Setting the mean nearest-neighbour distance of CoSn (P6/mmm) with the strain along [0001] under uniaxial stress: a worked example

In this example we search for a value of the strain along [0001] under uniaxial stress. At that value, the mean nearest-neighbour distance of CoSn (P6/mmm) should be 2.5425 Å, give or take 0.0030 Å. We use PBEsol in the unnamed plane-wave code for every run. Keep in mind that only a few settings are available. They are -3, -1.5, 0, +1.5 and +3 %.

At +3 %, the first calculation yields 2.6029 Å. The current value is too high. Here the physics helps, since stretching a crystal usually moves its atoms apart. The next setting is therefore 0 %. It gives 2.5786 Å. Let us use a straight line through the last two results. It suggests about -4.5 %. The closest setting we can run is -3 %. The result there is 2.5446 Å. That is what we wanted. The target of 2.5425 Å is reached within the tolerance, and the search ends after three runs.